Which share of Ga replaced by Al gives Ga2TeS2 (I4_1md) a lattice parameter c of 10.2621 Å, allowing 0.0040 Å? The answer comes from calculations with HSE06, run in VASP 6.6.1. Runs can only be done at 0, 25, 50, 75 and 100 %. Nothing in between is available.

The first run, at 50 %, gives 10.2289 Å. The value is below the target. To find the direction, a second run is made at 75 %, giving 10.2011 Å. Joining the last two results by a straight line gives about 20 % for the target. At 25 %, the nearest setting, the result is 10.2460 Å. A straight line through the two latest runs crosses the target at about 7 %. The run at 0 %, nearest to this, gives 10.2636 Å. This meets the tolerance, which ends the search after four runs.